Setting the mean nearest-neighbour distance of TiNb4Ru5 (P4/mmm) with the shear strain between [001] and [100]: a worked example

We want the mean nearest-neighbour distance of TiNb4Ru5 (P4/mmm) to equal 2.6596 Å, within 0.0020 Å. The setting we vary is the shear strain between [001] and [100]. Each run is a PBEsol calculation in VASP 6.6.1. Only the following settings can be chosen for a run: 0, +1.8, +3.6 and +5.4 %.

We begin at +1.8 %. The first run gives 2.6764 Å. We are too high. A single run cannot show the right direction. The second run, at +5.4 %, gives 2.6431 Å. A straight line through the two latest points crosses the target at roughly +3.6 %. So we go to +3.6 %, the nearest setting. This gives 2.6596 Å. That is what we wanted. The target of 2.6596 Å is reached within the tolerance, and the search ends after three runs.

Every run we made so far appears in the table below. The runs are listed from first to last.

```
strain (%)  mean nearest-neighbour distance (Å)
1.8                                      2.6764
5.4                                      2.6431
3.6                                      2.6596
```